I searched 8 crystals that contain magnesium for a minimum direct gap of 4.438 eV, allowing 0.100 eV either way, calculating one candidate at a time with HSE03 in the unnamed plane-wave code. I took the crystal structures as relaxed with r2SCAN and did not relax them again. Here are the candidates with their mean atomic mass, which I had before the search.

\begin{tabular}{lrr}
\hline
candidate & structure & mean atomic mass (u) \\
\hline
SrMg2AsP & P4mm & 48.43 \\
MgHfIn2O6 & P-3m1 & 52.84 \\
Mg2ZnCdO4 & P4/mmm & 36.30 \\
MgSc2HfO6 & P-3m1 & 38.87 \\
Mg3Al2SnO8 & Cm & 26.68 \\
MgHfAl2O6 & P-3m1 & 35.28 \\
Sr2MgTeO6 & P4/mmm & 42.31 \\
MgCd2Se3 & Cmc2\_1 & 81.01 \\
\hline
\end{tabular}

Earlier results show that, among crystals that contain magnesium, a higher mean atomic mass mostly goes with a smaller minimum direct gap. This guided which candidate I tried next.

For the first candidate, Sr2MgTeO6, I obtained 0.560 eV. The result was below the target, so the next run was MgHfAl2O6, with its lower mean atomic mass of 35.28 u. It gave 3.640 eV. That is too low, so I moved to a crystal with a lower mean atomic mass: Mg3Al2SnO8, at 26.68 u. It gave 4.491 eV. With this result within the tolerance, the search is over after three runs, and this is the crystal I was after.